We seek the share of Ti replaced by Ge at which TiO2 (P3_221) attains a volume per atom of 13.6 Å³, within 0.3 Å³, using PBEsol calculations in VASP. Calculations are, however, available only at 0, 33.3, 66.7 and 100 %, so the answer must be drawn from these settings alone.

A first calculation at 33.3 % produces 17.0 Å³.

As the value is above the target and the direction is not yet known, a second point is taken at 66.7 %, giving 15.2 Å³.

Drawing a straight line through the two most recent results, one expects the target at roughly 96 %. At 100 %, the nearest available setting, the value is 13.6 Å³.

This falls within the tolerance, and the search concludes after three runs.